Among 16 crystals that contain sodium, a crystal with a band gap of 5.9 eV, within 0.3 eV, was sought. Candidates were calculated one after another using HSE06@PBE in GPAW. All structures used here had been relaxed beforehand with PBEsol.

The candidates and their known mean atomic mass were as follows.

```
candidate        structure  mean atomic mass (u)
NaLiMg2F6             Amm2                    19
Cs2NaGaCl6            R-3m                    57
Na4I3F               Pm-3m                    61
Na2SnAs2S6             P-3                    46
NaLaHf2O6            I-42m                    61
NaBiS2                R-3m                    74
Na2Zn2S3            P2_1/c                    39
KNa3F4               Pm-3m                    23
Na2PdC2              P-3m1                    35
Na5Li3F8            I4/mmm                    18
Na2Te         antifluorite                    58
Na4HgP2               R-3m                    51
Na2AlGaO4             C2/m                    26
Na2LiRh3O6            C2/m                    38
Na4Ag4Te2SeS          I4mm                    74
NaNbO3                 R-3                    33
```

Candidates were picked using a trend seen in earlier results for crystals that contain sodium, where those with a higher mean atomic mass mostly showed a smaller band gap.

1. NaLiMg2F6 was calculated first and gave 9.3 eV.
2. Being too high, the value called for a crystal with a higher mean atomic mass. Na2Zn2S3, at 39 u, was chosen and gave 3.2 eV.
3. A straight line through the last two results gave about 30 u for the mean atomic mass at the target. The candidate left closest to this was NaNbO3, at 33 u, and it gave 6.1 eV.

The tolerance was met with this crystal, and the search ended.